Among 12 crystals of space group R3m, the task is to find one with a shear modulus of 18.32 GPa, within 1.00 GPa. Candidates were run with MACE-MPA-0 in MACE, one by one. Earlier calculations give the following values of mean nearest-neighbour distance for the candidates.

| candidate | mean nearest-neighbour distance (Å) |
|---|---|
| Hf4TeS7 | 2.58 |
| Ga2In5Sb7 | 2.79 |
| Ga3InSbP3 | 2.47 |
| CdAl2O4 | 1.92 |
| Al2In3As3P2 | 2.51 |
| Ca2Zn3O5 | 2.05 |
| In4As3P | 2.64 |
| AlFe3N4 | 1.85 |
| Al3GaIn3Sb7 | 2.73 |
| Be3CdTe2S2 | 2.34 |
| Si4Ge7Sn3 | 2.47 |
| ZnAlGa3CdO8 | 1.98 |

Earlier data on crystals of space group R3m point the way here. Those with a larger mean nearest-neighbour distance mostly show a lower shear modulus.

1. Starting with Al2In3As3P2, the calculated shear modulus is 26.67 GPa.
2. Too high, so we looked for a larger mean nearest-neighbour distance. The choice is Al3GaIn3Sb7, whose mean nearest-neighbour distance is 2.73 Å, and the result is 20.93 GPa.
3. That is too high, so a crystal with a larger mean nearest-neighbour distance comes next: Ga2In5Sb7, with a mean nearest-neighbour distance of 2.79 Å. It gives 19.02 GPa.

So this is the crystal we were after, and no further candidates need checking.